Finding the biaxial strain in its plane at which ScAlCl6 (single layer) reaches a given electron affinity

At which biaxial strain in its plane does the electron affinity of ScAlCl6 (single layer) come to 4.13 eV, to within 0.01 eV? We answer this question with r2SCAN calculations in VASP 6.6.1. The admissible settings for a run are 0, +0.75, +1.5 and +3 %. No other values can be treated.

The calculation at 0 %, our starting point, gives 4.05 eV. The first run was placed at one end of the range of settings, and its result came out too low. Only settings on one side are left to try, so the search moves to +1.5 %, which gives 4.16 eV. Drawing a straight line through the two most recent points, we expect the target at roughly +1.09 %. The closest setting we can use is +0.75 %. It gives 4.11 eV. The search ends without a suitable setting. The results for +0.75 % and +1.5 %, which are adjacent settings, lie on either side of 4.13 eV, yet neither is within the tolerance. Of the two, +0.75 % comes closest, giving 4.11 eV. Interpolating linearly between them, one would reach the target at about +1.05 %.